Screening of crystals of space group Cm for a chosen volume per atom

Here the question is which of 13 crystals of space group Cm reaches a volume per atom of 29.513 Å³ within 0.500 Å³, answered by calculating one candidate at a time with PBE+D3(BJ) in GPAW.

For each candidate, the known mean atomic mass is given in the following table.

```
candidate    mean atomic mass (u)
TaBiSe2S2                     102
Bi2Sb2Te5Se                   138
W4Se5S3                       102
AlCuI3Br                       92
In6Se5S                        93
As4P3I3                        77
HfSnSeS3                       79
TaSbS4                         72
Mo3SeS5                        59
V2AsPS6                        40
Ta2PdBr3N3                     83
In2Sb2Te5Se                   119
W3TeS5                         93
```

For crystals of space group Cm, earlier results indicate that the volume per atom is mostly larger where the mean atomic mass is higher. This relation was used to choose candidates.

To begin, V2AsPS6 is taken, giving a volume per atom of 19.343 Å³. Below target. Next is In6Se5S, chosen for its higher mean atomic mass (93 u), with the result 28.519 Å³. Since the value is below the target, the next choice is TaBiSe2S2, whose mean atomic mass is higher at 102 u. The result is 23.915 Å³. Contrary to the rule of thumb, the value for TaBiSe2S2 lies further from the target, which indicates that the mean atomic mass alone does not decide the outcome. Since the value falls short, a candidate with a higher mean atomic mass comes next. That is Bi2Sb2Te5Se (138 u), which gives 30.784 Å³. The value lies above the target. The search therefore moves to In2Sb2Te5Se, whose mean atomic mass of 119 u is lower, and obtains 29.608 Å³. This crystal is therefore the one sought, and the search ends here.